Problem: which of 11 crystals of space group P3m1 has an elastic constant C13 of 49.23 GPa, to within 6.00 GPa? We calculate the elastic constant C13 with PBEsol in VASP, one candidate at a time.

Previous calculations have already given the volume per atom of all candidates, summarised below.

| candidate | volume per atom (Å³) |
|---|---|
| Hf2NbCN2 | 11.30 |
| MgSiN2 | 10.87 |
| Al2GaNi2 | 13.43 |
| ZnHg2S3 | 23.31 |
| HfTiCN | 10.77 |
| GaInBi2 | 34.76 |
| Ta3MoN2 | 12.95 |
| Zn6TeSe3S2 | 22.21 |
| ZnCdTeSe | 28.07 |
| ZnBeCdTe3 | 27.94 |
| Zn3HgTe2Se2 | 26.71 |

Among crystals of space group P3m1, a larger volume per atom has so far mostly gone with a lower elastic constant C13. This guides the choice of the next candidate. For Ta3MoN2, the first crystal we calculate, the elastic constant C13 is 243.35 GPa. That is too high, so the next candidate has a larger volume per atom: GaInBi2, with 34.76 Å³. It gives 22.02 GPa. As the value falls short of the target, the next candidate is chosen with a smaller volume per atom. This is ZnCdTeSe (28.07 Å³), which yields 32.92 GPa. With the value too low, the next choice is Zn3HgTe2Se2, which has a smaller volume per atom of 26.71 Å³ and gives 33.26 GPa. The result is below target, so ZnHg2S3, with a smaller volume per atom of 23.31 Å³, is next. It gives 48.01 GPa. The search ends here, since this is the crystal we wanted.